Which of 12 crystals of space group Cc that contain selenium has a band gap of 1.73 eV within 0.08 eV? To answer this, candidates were calculated one after another using HSE06@PBE as implemented in GPAW 26.7.0. The structures employed here were taken from earlier relaxations performed with PBEsol. Known values of mean atomic mass for the candidates are collected in the table below.

```
candidate    mean atomic mass (u)
Sr2SeSO2                    53.04
GaAgSeS                     72.16
BaSeS                       82.79
Ga2Se3                      75.27
Mg4Se3S                     45.77
BiSbSe3                    113.53
BaTeSe                     114.63
GaAgTeSe                    96.04
BaSeO                       77.43
MgZn3Hg2Se6                 91.29
SiSe2                       62.01
LiAsSe2                     59.95
```

The choice of the next candidate draws on earlier results for crystals of space group Cc that contain selenium, in which a higher mean atomic mass was mostly accompanied by a smaller band gap.

The calculation for BaSeS, the first candidate, gives 1.88 eV. The value lies above the target. The next candidate, GaAgTeSe, has a higher mean atomic mass of 96.04 u and yields 1.12 eV. Joining the last two points by a straight line suggests a mean atomic mass of roughly 85.41 u. We therefore calculated MgZn3Hg2Se6 (91.29 u), the closest of those left, obtaining 1.47 eV. The search ended without success. Judging from the values already computed and from the rule by which candidates were chosen, a suitable crystal would have its mean atomic mass in the range 82.79 u to 91.29 u. No remaining candidate meets this condition. Of those calculated, BaSeS came closest, at 1.88 eV.